This search identifies, among 9 crystals that contain copper, a crystal whose effective hole mass equals 1.0 mₑ within 0.1 mₑ, calculating one candidate at a time (r2SCAN+D4, VASP). Structures were relaxed beforehand with PBEsol. Each candidate's band gap, taken from earlier calculations, is listed in the table.

```
candidate           band gap (eV)
La4Cu2AgAuSe8 (P2)           1.27
KCu3O2 (R-3m)                1.57
Cu2AgBr3 (I-4m2)             0.79
Cu3AuO2 (R-3m)               0.62
CuSbSeO (R3m)                0.46
LiCu3O2 (R-3m)               1.48
NaCu3O2 (R-3m)               1.53
Cu3AgO2 (R-3m)               0.92
La2CuAgSe4 (Pma2)            1.29
```

Earlier results show that crystals that contain copper with a larger band gap mostly have a larger effective hole mass. The selection follows this trend.

1. Cu3AuO2 is tried first, with an effective hole mass of 0.4 mₑ.
2. The value is too low. Cu3AgO2, with a larger band gap (0.92 eV), gives 0.5 mₑ.
3. To raise the result, the next candidate has a larger band gap: La4Cu2AgAuSe8 at 1.27 eV, yielding 0.9 mₑ.

This is the crystal sought, found after three runs.